# Finding the biaxial strain in the (10-10) plane at which SnS2 (CdI2 type) reaches a target density

To find out at which biaxial strain in the (10-10) plane the density of SnS2 (CdI2 type) equals 4.571 g/cm³ to within 0.008 g/cm³, a series of CHGNet 0.3.0+D3(BJ) calculations was run in the chgnet package. Only the settings -1.6, -0.8, 0, +0.8 and +1.6 % were available for the runs.

The search begins at +1.6 %, where the result is 4.413 g/cm³. It is known that stretching a crystal usually lowers its density. As the current value was too low, this pointed towards 0 %, and that run returned 4.493 g/cm³. From a linear estimate based on the last two runs, the target should be reached at about −1.56 %. Running at the nearest available setting, −1.6 %, gives 4.574 g/cm³. This is close enough to the target of 4.571 g/cm³, so the search ended after three runs.

All the runs discussed so far are summarised below in the sequence in which they were performed.

```
strain (%)  density (g/cm³)
1.6                   4.413
0                     4.493
−1.6                  4.574
```